## Picking one of the films with (100) faces by its surface energy

This search covers 10 films with (100) faces. The target is a surface energy of 2.822 J/m², within 0.090 J/m². We run r2SCAN in GPAW for one candidate at a time.

Earlier calculations give the mean nearest-neighbour distance of each candidate. The table lists them.

| candidate | crystal structure | film | mean nearest-neighbour distance (Å) |
|---|---|---|---|
| Cd2TeSe(100) | P4/nmm | 6.3 Å | 2.72 |
| CaPd2Ge2(100) | I4/mmm | 4.3 Å | 2.55 |
| BaCdAsF(100) | P4/nmm | 8.8 Å | 2.62 |
| RuB2(100) | Pmmn | 4.3 Å | 1.86 |
| HfVSi(100) | P4/nmm | 3.6 Å | 2.53 |
| Ga2InSbAs2(100) | Imm2 | 8.4 Å | 2.51 |
| CaPd2As2(100) | I4/mmm | 6.4 Å | 2.58 |
| Al2BAsP2(100) | I-4m2 | 9.1 Å | 2.19 |
| Ga2Te5(100) | I4/m | 7.9 Å | 2.64 |
| TaAsP(100) | C2/m | 12.1 Å | 2.55 |

Which candidate comes next? For films with (100) faces, earlier results help. A larger mean nearest-neighbour distance there mostly means a lower surface energy.

The first candidate is TaAsP(100). The calculation gives 1.677 J/m².

The value is below the target. So the next crystal should have a smaller mean nearest-neighbour distance. Al2BAsP2(100) has 2.19 Å, and it gives 0.853 J/m².

The rule of thumb fails for Al2BAsP2(100). Its result moved away from the target. So the mean nearest-neighbour distance alone does not decide it. We go on. Since the result is too low, we turn to RuB2(100), which has a smaller mean nearest-neighbour distance (1.86 Å). It gives 2.848 J/m².

This is the crystal we were looking for.